## Screening crystals of the Cu3Au type that contain aluminium by bulk modulus

Calculations with PBEsol in Quantum ESPRESSO are used, one candidate at a time, to find which of 10 crystals of the Cu3Au type that contain aluminium reaches a bulk modulus of 112.39 GPa, allowing 5.00 GPa.

Values of the mean nearest-neighbour distance from earlier calculations are available for all candidates and are shown below.

| candidate | mean nearest-neighbour distance (Å) |
|---|---|
| HfAl3 | 2.87 |
| AlNi3 | 2.49 |
| La3Al | 3.45 |
| AlPb3 | 3.39 |
| Al3In | 2.98 |
| AlAu3 | 2.85 |
| Al3Rh | 2.72 |
| Al3Pb | 3.08 |
| TiAl3 | 2.79 |
| AlCu3 | 2.57 |

Within crystals of the Cu3Au type that contain aluminium, previous results suggest that a larger mean nearest-neighbour distance usually comes with a lower bulk modulus, so the mean nearest-neighbour distance serves as a guide.

The calculation for La3Al, the first candidate, yields a bulk modulus of 43.95 GPa. To bring the result up, a crystal with a smaller mean nearest-neighbour distance is needed, and Al3Pb, with a mean nearest-neighbour distance of 3.08 Å, gives 56.92 GPa. Since the result lies below the target, the next candidate should have a smaller mean nearest-neighbour distance. The crystal TiAl3, with 2.79 Å, gives 112.39 GPa. The value is close enough to the target of 112.39 GPa, so the search ends with this crystal.